Choosing among crystals that contain cadmium to match a set mean nearest-neighbour distance

We want to find, among 15 crystals that contain cadmium, one with a mean nearest-neighbour distance of 2.57 Å, give or take 0.04 Å. Candidates are calculated one after another with MACE-MPA-0 in MACE 0.3.16. The mean atomic mass of all candidates is already available, as shown in the following table.

| candidate | structure | mean atomic mass (u) |
|---|---|---|
| MgCd2Se3 | I-4m2 | 81 |
| MgCd3 | R-3m | 90 |
| ScCdSbS | R3m | 78 |
| Cd8Te3Se2S3 | Pm | 96 |
| ZnCdSeS | Pmc2_1 | 72 |
| MgZn2CdTe4 | P3m1 | 97 |
| CdSiO3 | R32 | 38 |
| Mg2ZnCdSeS3 | Amm2 | 50 |
| Sc4ZnCdO8 | F-43m | 35 |
| HfCdFe2Re2 | Pm | 129 |
| CdGeO3 | R-3 | 47 |
| Zn3CdTe4 | Amm2 | 102 |
| CdCu2SnO4 | P4mm | 53 |
| MgCr4CdSe8 | F-43m | 70 |
| Tl2CdSnTe4 | I-42m | 144 |

Earlier results for crystals that contain cadmium show that those with a higher mean atomic mass mostly have a larger mean nearest-neighbour distance, which guides the choice.

A first calculation, for Mg2ZnCdSeS3, yields a mean nearest-neighbour distance of 2.47 Å. The result is too low. Choosing a higher mean atomic mass, we take CdCu2SnO4, whose mean atomic mass is 53 u, and get 2.04 Å. With CdCu2SnO4, the result moves further from the target rather than closer, so the mean atomic mass alone cannot guide the search. We keep going. Since the value is too low, a crystal with a higher mean atomic mass comes next. That is Zn3CdTe4, at 102 u, and it yields 2.71 Å. The linear estimate from the last two results is a mean atomic mass of about 92 u. The closest remaining candidate is MgCd3, at 90 u, which gives 3.06 Å. The result for MgCd3 has moved away from the target, against the rule of thumb, so the mean atomic mass is clearly not all that counts. The search continues. Since the value is too high, a crystal with a lower mean atomic mass comes next. That is MgCr4CdSe8, at 70 u, and it yields 2.57 Å. This crystal is the one sought, which ends the search after five runs.